Identifying a crystal with a specified bulk modulus among crystals of space group R3m that contain silicon

Among 15 crystals of space group R3m that contain silicon, we searched for one with a bulk modulus of 131.8 GPa to within 6.0 GPa. Each candidate was calculated in turn with PET-OMAD-S as implemented in UPET 0.3.1. Earlier calculations provide the formation energy for every candidate. These values are given in the following table.

| candidate | formation energy (eV/atom) |
|---|---|
| Si2Ge3Sn2C | 0.2585 |
| HfWSiC | -0.3787 |
| SiPb9 | 0.3169 |
| ZnSiSb2 | 0.1076 |
| Si3GeSnC3 | 0.3407 |
| SiGePbC | 0.5956 |
| ZrSi4GeN8 | -0.8900 |
| Si9Ge | 0.0034 |
| Si7Ge3 | 0.0094 |
| Si2Ge2Sn | 0.0933 |
| Si3Ge2Sn3 | 0.1140 |
| SiSn9 | 0.0517 |
| Mg4Si3SnN8 | -0.7819 |
| Ti4PdPt3Si3Sn | -0.8631 |
| ZrTi2Ta2Si5 | -0.4057 |

The search is guided by a trend seen in earlier results for crystals of space group R3m that contain silicon. In these, a higher formation energy is mostly accompanied by a lower bulk modulus.

For the first candidate, SiPb9, the bulk modulus came out as 31.0 GPa. The value was too low. The next candidate, ZrTi2Ta2Si5, has a lower formation energy of -0.4057 eV/atom, and it gave 131.1 GPa. It is therefore the crystal that was looked for. The search required two runs.